The aim was to find the strain along [111] under uniaxial stress at which the mean nearest-neighbour distance of Li3Sb (Fm-3m) reached 2.80 Å, within 0.01 Å. This was determined by calculations with r2SCAN in GPAW. The calculations were restricted to -2.25, -1.5, -0.75 and 0 %, and no other settings were available.

At -0.75 %, the initial calculation yielded 2.82 Å. The current value was too high, and because stretching a crystal usually moves its atoms apart, the search turned to the side this implied. At -1.5 % the result was 2.80 Å. As this was within the tolerance, the search stopped at that point.